The question for Zn (hcp) is at which strain along [0001] under uniaxial stress its density reaches 7.56 g/cm³, within 0.01 g/cm³. We are answering it with PBE+D3(BJ) calculations in CP2K. We can carry out the calculations at -2, -1, 0, +1 and +2 %, and at no other settings.

The first run, at +1 %, gives 7.49 g/cm³. So far the result is too low. Since stretching a crystal usually lowers its density, we moved to −1 % next, and that gave 7.61 g/cm³. From the last two points, a straight line hits the target at roughly −0.2 %. The closest setting on offer is 0 %, with a result of 7.56 g/cm³. That result falls inside the tolerance, which completes the search.